Search for the strain along [100] under uniaxial stress at which Si3Ge3N8 (Imm2) reaches a set minimum direct gap

At which strain along [100] under uniaxial stress does the minimum direct gap of Si3Ge3N8 (Imm2) come to 2.385 eV, within 0.010 eV? I settle this with PBE calculations in Quantum ESPRESSO. The set of settings I can compute is fixed to -4.5, -3, -1.5 and 0 %, and no other setting can be checked.

Run 1 is at −1.5 %. It gives 2.182 eV. With the value below the target and only one run done, I probe at 0 %. The result is 2.103 eV. I estimate the target at about −5.4 % with a straight line through the previous two runs. Running at −4.5 %, the nearest setting, I obtain 2.386 eV. With this the target is met, and I close the search after three runs.

All runs described so far are summarized below in the order in which I carried them out.

| strain (%) | minimum direct gap (eV) |
|---|---|
| −1.5 | 2.182 |
| 0 | 2.103 |
| −4.5 | 2.386 |